## A crystal with a given maximum zone-centre phonon frequency without LO shift among crystals that contain arsenic

We search 11 crystals that contain arsenic for a maximum zone-centre phonon frequency without LO shift of 253 cm⁻¹, allowing 10 cm⁻¹. One candidate at a time is calculated with LDA in SIESTA 5.4.2. Each candidate comes with its mean atomic mass, which is already known:

```
candidate           mean atomic mass (u)
CdSn2As2 (R-3m)                    99.93
ScTaAl2As2 (F222)                  71.62
SbAsP2 (P1)                        64.66
Ga3InAs4 (P-43m)                   77.96
CuIrAs2I2 (P2_1/c)                109.90
GaAlAs2 (P3m1)                     61.64
BiAsTe2Se (R3m)                   123.61
BAs (P-6m2)                        42.87
InCdAsTe (R3m)                    107.44
Na3AsS3 (R3c)                      34.30
Li3As (P6/mmm)                     23.94
```

Earlier results hold a useful trend for crystals that contain arsenic. Their maximum zone-centre phonon frequencies without LO shift mostly fall as their mean atomic masses rise, so a higher mean atomic mass points to a lower maximum zone-centre phonon frequency without LO shift, and this guides the choice.

For the first candidate, SbAsP2, the result is 331 cm⁻¹. Above the target: the next choice is ScTaAl2As2, with a higher mean atomic mass of 71.62 u, giving 404 cm⁻¹. The rule of thumb fails for ScTaAl2As2, whose result moved away from the target. The mean atomic mass is therefore not the only thing that counts. Since the value is too high, the next choice is InCdAsTe, with a higher mean atomic mass of 107.44 u. Its result is 218 cm⁻¹. From a straight line through the two latest results, the target lies at a mean atomic mass of roughly 100.70 u. We take CdSn2As2, with 99.93 u, and obtain 183 cm⁻¹. For CdSn2As2, the result lies further from the target than before. This shows that the mean atomic mass does not determine everything. Since the value fell short of the target, the next candidate was chosen with a lower mean atomic mass. The calculation for Ga3InAs4 (77.96 u) yielded 260 cm⁻¹. This crystal is the one sought, and the search ends.